Picking one of the crystals with the cubic perovskite structure by its Young's modulus

The target was a Young's modulus of 230.2 GPa, within 10.0 GPa, and the candidates were 12 crystals with the cubic perovskite structure. I calculated them one at a time with PBE in VASP. For each candidate, the formation energy from earlier calculations is shown in the table.

```json
[
  {"candidate": "TlHgCl3", "formation energy (eV/atom)": -0.727},
  {"candidate": "LaAlO3", "formation energy (eV/atom)": -3.311},
  {"candidate": "CsCaCl3", "formation energy (eV/atom)": -2.315},
  {"candidate": "TaHgO3", "formation energy (eV/atom)": -1.843},
  {"candidate": "TaZnO3", "formation energy (eV/atom)": -1.920},
  {"candidate": "SiPbO3", "formation energy (eV/atom)": -1.768},
  {"candidate": "InFeO3", "formation energy (eV/atom)": -1.001},
  {"candidate": "CsPbI3", "formation energy (eV/atom)": -1.128},
  {"candidate": "HfPbO3", "formation energy (eV/atom)": -2.557},
  {"candidate": "KNiF3", "formation energy (eV/atom)": -2.217},
  {"candidate": "ScAlO3", "formation energy (eV/atom)": -2.860},
  {"candidate": "YAlO3", "formation energy (eV/atom)": -3.205}
]
```

Earlier results for crystals with the cubic perovskite structure showed that those with a higher formation energy mostly had a lower Young's modulus, so I used that to guide the choice.

1. The search began with TlHgCl3, for which I got 23.7 GPa.
2. The result was below the target, so the next candidate needed a lower formation energy. I chose KNiF3 (−2.217 eV/atom), which gave 93.1 GPa.
3. Too low, so I moved to a lower formation energy and tried YAlO3, whose formation energy is −3.205 eV/atom. The result was 336.4 GPa.
4. Joining the last two results with a straight line gave about −2.774 eV/atom for the formation energy needed. I picked ScAlO3 (−2.860 eV/atom), the nearest one left, and got 322.4 GPa.
5. That was too high, so I took a crystal with a higher formation energy next: CsCaCl3, with a formation energy of −2.315 eV/atom. It gave 34.0 GPa.
6. The last two points, on a straight line, pointed to a formation energy of about −2.686 eV/atom. Among the remaining crystals, HfPbO3 with −2.557 eV/atom was closest. It gave 223.3 GPa.

The result was within the tolerance, so the search among the crystals ended here after six runs.